The task is to set the biaxial strain in the (0001) plane so that the in-plane stress of GaIn3Cd2O8 (R-3m) is -4.24 GPa, give or take 0.40 GPa. We use PBE calculations in Quantum ESPRESSO 7.5. The runs are limited to -1.6, -0.8, +0.8 and +1.6 %.

We begin with a run at +1.6 %. It gives 3.71 GPa.

The result was too high, so the setting had to change. From physics, more stretching needs more tensile stress. This points to -0.8 %, which gave -1.98 GPa.

Fitting a straight line to the last two runs, we expect the target at about -1.75 %. We run at -1.6 %, as close as we can get. The result is -4.08 GPa.

That is close enough to the target of -4.24 GPa. The search stops here.